Our goal is a crystal with an effective electron mass of 0.429 mₑ, within 0.010 mₑ, among 14 crystals that contain germanium. With GLLB-SC in GPAW, we calculate one candidate at a time until we find one. All calculations start from structures that were relaxed with rev-vdW-DF2 in a previous step. From earlier calculations we know the band gap of each candidate, and these values are collected in the table that follows.

```
candidate,structure,band gap (eV)
Ge8TeSe3S4,Cm,1.13
Ge2NF,Aem2,1.25
Sc2Ge2Se5,P-3m1,1.32
Ge8Se7S,Cm,1.39
GeBiSbTe4,P2_1/m,0.72
Ge7SnSe6S2,Pm,1.19
GeSnO2,Aem2,2.78
GeBi2Sb2Te7,P3m1,0.56
GeSnSeS,P2_1/m,1.25
GeF2,Pnma,6.55
GeSn3O4,C2/m,2.95
Ge2BrN,Pmn2_1,1.40
GeSnSb4Te8,C2/m,0.35
Sc2Ge2S5,P-3m1,1.55
```

For crystals that contain germanium, earlier results suggest that a larger band gap mostly goes with a larger effective electron mass. This trend helps us decide which candidate to try next. We start with GeSnSb4Te8, whose effective electron mass comes out as 0.123 mₑ. Too low. A crystal with a larger band gap should bring us closer, so we try GeSnO2 with 2.78 eV, which gives 0.432 mₑ. This is the crystal we wanted, found after two runs.